We look for the thickness of a film with (110) faces that brings the density of states near the Fermi level of RuSi (CsCl type) to 0.54 states/eV per atom, to within 0.01 states/eV per atom, calculating with PBE in GPAW with local orbitals. Only the settings 6.2, 8.3, 10.4 and 12.5 Å were available for the calculations.

Starting with 12.5 Å, we get 0.31 states/eV per atom. With the first run at an extreme setting and its value too low, every remaining setting lies on one side of it. Of these, we take 8.3 Å next, and it gives 0.44 states/eV per atom.

The direction was right, the step too small. At 6.2 Å, further on, the result is 0.54 states/eV per atom. That is close enough to the target of 0.54 states/eV per atom, and the search stops after three runs.